This part asks at which pressure the density of Ba2SrO3 (Cmcm) comes to 6.303 g/cm³, with a tolerance of 0.030 g/cm³. To answer this, calculations were run with rigid-ion Morse in LAMMPS. Calculations can only be carried out at the following settings: 0, 1.5, 3, 4.5 and 6 GPa.

At 0 GPa, the first calculation gives 5.788 g/cm³. The current result is too low. From physics it is known that pressure raises the density. Following this, the next run used 1.5 GPa and gave 5.928 g/cm³. From the last two runs, a straight line would reach the target near 5.5 GPa. Since the nearest available setting is 6 GPa, the next run uses it and gives 6.294 g/cm³. The run at 6 GPa gives 6.294 g/cm³, which is close enough to 6.303 g/cm³. This took three runs.

All of these runs are collected in the following table, in the order they were carried out.

```
pressure (GPa)  density (g/cm³)
0                         5.788
1.5                       5.928
6                         6.294
```